### InBiPBr (single layer): biaxial strain in its plane needed for a given film height

For InBiPBr (single layer), the question is which biaxial strain in its plane gives a film height of 4.848 Å within 0.010 Å. Each run is a PBEsol calculation in VASP. The entries for this crystal cover 0, +1, +2 and +4 % and no other settings.

First run: 0 %, giving 4.889 Å. Because the first run, at the end of the range, gave too high a value, all remaining candidates lie on one side. The next is +2 %, with a result of 4.794 Å.

Drawing a straight line through the last two runs puts the target near +0.9 %. The closest available setting is +1 %, which gives 4.841 Å. The result lies within the tolerance, and the search stops here.

In the following table, the runs are listed in the order in which they were carried out.

| strain (%) | height (Å) |
|---|---|
| 0 | 4.889 |
| 2 | 4.794 |
| 1 | 4.841 |